Search among crystals of space group Pmmn for a target formation energy

Among 11 crystals of space group Pmmn, we looked for a formation energy of -2.12 eV/atom to within 0.03 eV/atom, calculating one candidate at a time with PBE in VASP 6.6.1.

We used the known mean atomic mass of the candidates, listed here.

| candidate | mean atomic mass (u) |
|---|---|
| Zr3Ga6Co2 | 74 |
| Cr3Cu4Pd5 | 79 |
| Zr3Mn2Ge6 | 74 |
| ScInN2 | 47 |
| KNi3Sn3 | 82 |
| HfTiGe2 | 93 |
| Li2BrF | 28 |
| Ni3Sb | 74 |
| Tm2CrPtGe2 | 122 |
| TbCo8As2P3 | 62 |
| Ni6Mo2P3 | 58 |

Among crystals of space group Pmmn, a higher mean atomic mass had mostly gone with a higher formation energy in earlier results, and we chose candidates accordingly.

1. The first candidate was KNi3Sn3, and its formation energy came out as -0.08 eV/atom.
2. Since the result was too high, we chose Li2BrF, with a lower mean atomic mass (28 u). Its result was -2.13 eV/atom.

The result was within the tolerance, and the search ended with this crystal.